**Zr2HfTi2N5 (R3m): the biaxial strain in the (0001) plane that gives a chosen in-plane stress**

The in-plane stress of Zr2HfTi2N5 (R3m) should reach -3.919 GPa within 0.700 GPa. The biaxial strain in the (0001) plane is varied to find the point. Method: PBEsol, program: Quantum ESPRESSO. The available settings are -1.5, -0.75, +0.75 and +1.5 %. No others can be run.

At +0.75 %, the first calculation gives 3.538 GPa. Current value: too high. Since more stretching needs more tensile stress, the search moves toward -0.75 %. The run at -0.75 % gives -3.803 GPa. This is close enough. The search is complete after two runs.